Calculations with PBE+D3(BJ) in VASP determine at which pressure the maximum zone-centre phonon frequency without LO shift of TiSe2 (CdI2 type) reaches 325.3 cm⁻¹ within 1.0 cm⁻¹. Computations were restricted to 0, 1, 2 and 4 GPa.

A first run at 0 GPa gives 312.0 cm⁻¹. The value from the first run, made at an extreme setting, is below the target. The search therefore moves to the settings on one side, starting with 2 GPa, which gives 324.7 cm⁻¹. The result matches the target of 325.3 cm⁻¹ within tolerance, and no further runs are needed.